### Screening crystals that contain aluminium for a given effective electron mass

Using r2SCAN+D3(BJ) in the unnamed plane-wave code, calculate the effective electron mass of 12 crystals that contain aluminium one by one until one comes to 0.981 mₑ within 0.020 mₑ. Earlier calculations already give the band gap of every candidate. Listed below.

| candidate | band gap (eV) |
|---|---|
| AlGa3Te10 (P1) | 0.651 |
| Al8Se5S3 (P3m1) | 1.526 |
| LaAl2BiO6 (P4/nbm) | 3.487 |
| LaAlO3 (cubic perovskite) | 4.032 |
| Al2CuAgS4 (I-42m) | 1.895 |
| Al2Bi2Te3S3 (Pm) | 0.678 |
| ZnAl2SiO6 (I4/m) | 2.567 |
| AlGa2In3P6 (Cm) | 1.552 |
| AlGa3GeSb2Te (Cm) | 0.615 |
| AlGa2Tl3TeSe5 (Cm) | 0.674 |
| Sc2AlInN4 (Cm) | 1.708 |
| AlCl3 (C2/m) | 5.839 |

For crystals that contain aluminium, a larger band gap has mostly gone with a larger effective electron mass in earlier results. This guides the choice here.

Started with Al2CuAgS4. Its effective electron mass comes out at 0.251 mₑ.

Too low, so next a crystal with a larger band gap: AlCl3 (band gap 5.839 eV), which gives 0.990 mₑ.

This is the crystal sought (target 0.981 mₑ). Search stopped after two runs.